We seek, among 8 crystals of four elements, a crystal whose effective electron mass equals 0.26 mₑ to within 0.02 mₑ. Each candidate is computed in turn with r2SCAN+rVV10 in VASP. Geometry relaxation had been carried out with r2SCAN before these calculations. For each candidate, the band gap from earlier calculations is shown below.

```
candidate  structure  band gap (eV)
Mg2SiGeO6         Cc          4.120
Cs2SiCl5F       I4mm          4.268
ZrTiPb2O6        R3m          2.953
ZrSiSn2O6       Amm2          2.329
K2NbSbO6        Amm2          1.228
ZrSiPb2O6       Amm2          2.723
ZrSiGe2O6       Amm2          2.920
SrCaZr2O6       Imm2          4.240
```

Guided by earlier results for crystals of four elements, in which a larger band gap mostly accompanies a larger effective electron mass, the search picks candidates accordingly.

For ZrSiGe2O6, the first candidate, the calculated effective electron mass is 0.48 mₑ.

Next is ZrSiSn2O6, whose band gap of 2.329 eV is smaller. Its result is 0.34 mₑ.

A smaller band gap is needed, and K2NbSbO6 (1.228 eV) is calculated next, returning 0.27 mₑ.

Since this agrees with the target of 0.26 mₑ, the search ends with this crystal.